## Tuning the band gap of GeBiSb3S7 (P3m1) by pressure

Aim: find the pressure at which GeBiSb3S7 (P3m1) has a band gap of 0.26 eV, within 0.01 eV. The runs use rVV10 in the unnamed code. Worth bearing in mind that runs are limited to 0, 0.5, 1 and 2 GPa.

Starting at 0 GPa, the result is 0.43 eV. Value too high on the first run, at the limit of the range. With only one side left to try, 0.5 GPa is the obvious next step. It returns 0.38 eV. The last two runs, joined by a straight line, point to roughly 1.70 GPa. Running at 2 GPa, the nearest available, gives 0.26 eV. That is within the tolerance of the target, so the search stops here after three runs.